# Data on K2ReBr6 (Fm-3m): biaxial strain in the (111) plane and the resulting in-plane stress

The aim is to find the biaxial strain in the (111) plane at which the in-plane stress of K2ReBr6 (Fm-3m) reaches -0.205 GPa, to within 0.040 GPa. The in-plane stress is calculated with PBE in VASP 6.6.1. Calculations are available only at the following settings: -2, -1, +1 and +2 %.

The first setting tried is +2 %, and the value there is 0.345 GPa.

The next run uses +1 % and gives 0.190 GPa. This choice follows from the value so far being too high, since more stretching needs more tensile stress.

A linear estimate based on the last two runs gives about -1.5 %. Taking the nearest available setting, -2 %, the result is -0.519 GPa.

A linear estimate from the last two runs puts the target at about -0.7 %. The closest setting available is -1 %, and it gives -0.233 GPa.

As this falls within the tolerance, the search is complete.